The question in this part is which of 11 crystals that contain antimony has a minimum direct gap of 1.202 eV, within 0.040 eV, where the minimum direct gap is calculated for one candidate at a time with HSE06 in the unnamed code. Before these calculations, the structures of the crystals had been relaxed with a different method, PBEsol. The following table gives the mean atomic mass of each candidate, which was known before the search.

| candidate | structure | mean atomic mass (u) |
|---|---|---|
| NaSbSe2 | R-3m | 75.7 |
| Ga3Sb2P | I-4m2 | 80.6 |
| AlGaSbP | R3m | 62.4 |
| In5Sb2P3 | I-4m2 | 91.1 |
| Cd2Ge2Sb3P | C2 | 95.8 |
| Ba2Ag2SbP | P-6m2 | 107.2 |
| B3Sb2P | P3m1 | 51.2 |
| Al2BiSb | R3m | 96.2 |
| Ni2SbBr | P-4m2 | 79.8 |
| Al2Ga2SbAs3 | Amm2 | 67.5 |
| Ga5SbAs3P | R3m | 72.6 |

Since earlier results for crystals that contain antimony show that a higher mean atomic mass generally comes with a smaller minimum direct gap, this was used as a guide in the search.

Starting with Ga5SbAs3P, the minimum direct gap comes out as 0.396 eV.

Because the last result is too low, B3Sb2P was taken next, as its mean atomic mass of 51.2 u is lower, and the calculation gives 1.707 eV.

A linear estimate from the last two results places the target near a mean atomic mass of 59.4 u. Among the candidates left, AlGaSbP is closest at 62.4 u, and its result is 1.093 eV.

After three runs, the search ends without a match. Judging from the results so far and the rule that guided the search, the crystal we are looking for should have a mean atomic mass between 51.2 u and 62.4 u, yet none of the candidates still untried falls in that range. The closest result came from AlGaSbP, with 1.093 eV.